The question taken up next concerns GeO2 (rutile): which pressure gives it a change in volume per atom of -4.16 %, to within 0.10 %? It is settled by calculations with r2SCAN in GPAW. Calculations are available at 3, 6, 9 and 12 GPa and at no other settings.

The first run, at 6 GPa, gives -2.21 %. Too high as it stands, the result leaves open which direction to take, so a second calculation follows at 3 GPa. It yields -1.15 %. The linear estimate from the last two runs is about 11.5 GPa, and the nearest available setting, 12 GPa, yields -4.13 %. That is close enough to the target of -4.16 %, so no further run is needed.